This search concerns ZrTi3O8 (Cmmm): which shear strain between [100] and [010] brings its minimum direct gap to 2.188 eV, within 0.004 eV? Each run is a calculation with LDA in the unnamed code. Only the settings 0, +1.5, +3 and +4.5 % are available for runs.

Starting at 0 %, the result is 2.098 eV. Since the first run was made at an extreme setting and returned a value that was too low, the search can continue in one direction only. The next run used +3 % and gave 2.140 eV. Moving in the same direction, the next run is made at +4.5 %, since the last step fell short. The result is 2.186 eV. This is within the tolerance, and the search ends here.